Calculations with PBE in VASP were run to find the biaxial strain in the (0001) plane that brought the volume per atom of GaFeSb2O6 (R3) to 12.863 Å³ within 0.070 Å³. Only the settings -4.5, -3, -1.5 and 0 % were available for runs.

The starting point was 0 %. The result was 13.381 Å³. The last result was too high. The next setting, -3 %, was chosen on the side indicated by the fact that stretching a crystal usually gives it more volume. It gave 12.642 Å³. A straight-line estimate through the last two results gave roughly -2.1 %. Rounded to the nearest available setting, -1.5 %, this yielded 12.995 Å³. No setting met the tolerance. The target of 12.863 Å³ lay between the results for the neighbouring settings -3 % and -1.5 %, but neither result was close enough. The closest was -1.5 %, with 12.995 Å³. Linear interpolation between the two put the target at about -2.1 %.